Finding a crystal with a chosen maximum atomic spin moment among films that contain gold

One at a time, candidates from 11 films that contain gold are calculated with PBE in GPAW 26.7.0, until one shows a maximum atomic spin moment of 1.84 μB within 0.08 μB. The candidates and their density of states near the Fermi level, as found in earlier calculations, are as follows.

```
candidate         crystal structure                     film  DOS within 0.2 eV of the Fermi level (states/eV per atom)
Co2Ni2AuPt(001)                   –  13 Å, Au at the surface                                                      1.292
Mg2MnAu(0001)                     –   8 Å, Mn at the surface                                                      0.499
VAu4(110)                      I4/m                    9.2 Å                                                      0.868
FeAu4(311)                        –  12 Å, Fe at the surface                                                      0.775
Ni2Au5Pd3(11-20)                  –   7 Å, Ni at the surface                                                      0.830
CoAu(110)                    P4/mmm                    7.8 Å                                                      1.489
FeAuSe2(11-20)                  R3m                    4.1 Å                                                      1.088
Fe2CuAuP2(001)                    –    8 Å, P at the surface                                                      1.081
MnAlAu2(110)                Heusler                    9.0 Å                                                      0.465
Fe2CuAuSb2(001)                   –   8 Å, Sb at the surface                                                      1.046
ZrMnInAu(110)                  P4mm                    9.8 Å                                                      0.748
```

The choice is guided by a trend seen in earlier results for films that contain gold: those with a higher density of states near the Fermi level mostly show a smaller maximum atomic spin moment.

1. For the first candidate, FeAu4(311), the result is 3.07 μB.
2. That is too high, so a crystal with a higher density of states near the Fermi level comes next: FeAuSe2(11-20), whose density of states near the Fermi level is 1.088 states/eV per atom. It gives 3.18 μB.
3. Contrary to the rule of thumb, FeAuSe2(11-20) took the value further from the target. The density of states near the Fermi level is evidently not the only factor, and the search goes on. Since the value is too high, the search turns to a higher density of states near the Fermi level, choosing CoAu(110) (1.489 states/eV per atom). It gives 1.88 μB.

With this result the target is met, and the search among the crystals is complete.